Locating a wanted substitution energy among point defects in crystals that contain gallium

For 15 point defects in crystals that contain gallium I look for a substitution energy of −0.9 eV, allowing 0.1 eV. The substitution energy is calculated in MACE with MACE-MPA-0+D3(BJ), one candidate after another. The change in volume per atom of each candidate is known from earlier calculations and is listed below.

\begin{tabular}{lrrr}
\hline
candidate & crystal structure & defect & change in volume (\%) \\
\hline
AlGaH6 & Imma & Hg-doped, cell of 32 atoms & 6.386 \\
Ga4Sb2AsP & Pm & Se-doped, cell of 32 atoms & 1.262 \\
GaIn3O6 & R3 & Ge-doped, cell of 40 atoms & -0.068 \\
Al3GaIn2N6 & P3m1 & Se-doped, cell of 36 atoms & 4.164 \\
Ga3InP4 & P-43m & Co-doped, cell of 32 atoms & -2.202 \\
GaIn2N3 & P6\_3mc & O-doped, cell of 36 atoms & -0.098 \\
Ga4SbAsP2 & P3m1 & Se-doped, cell of 32 atoms & -1.177 \\
GaInSe2 & P-6m2 & Al-doped, cell of 32 atoms & 0.109 \\
Al2GaIn2As5 & R3m & Se-doped, cell of 30 atoms & -0.181 \\
Al2Ga2P3N & C2 & Si-doped, cell of 32 atoms & 4.334 \\
Ga3InSb2As2 & P3m1 & Mg-doped, +1.6\% biaxial strain in the (0001) plane, cell of 32 atoms & 0.096 \\
GaTe & P-6m2 & Ge-doped, cell of 32 atoms & 0.139 \\
GaP & R-3m & In-doped, cell of 52 atoms & 0.829 \\
GaIn3Se2S2 & P3m1 & Cl-doped, cell of 32 atoms & -0.448 \\
Ga3InTeSe3 & P3m1 & Br-doped, cell of 32 atoms & -0.670 \\
\hline
\end{tabular}

For point defects in crystals that contain gallium, earlier results show that a higher substitution energy mostly comes with a larger change in volume per atom. This guides my choice among the candidates.

A first calculation, for Se-doped Al2GaIn2As5, gives a substitution energy of −0.4 eV.

To bring the value down I take Se-doped Ga4SbAsP2, whose change in volume per atom of −1.177 % is smaller. It yields −0.9 eV.

With this result the crystal matches the target, and I stop.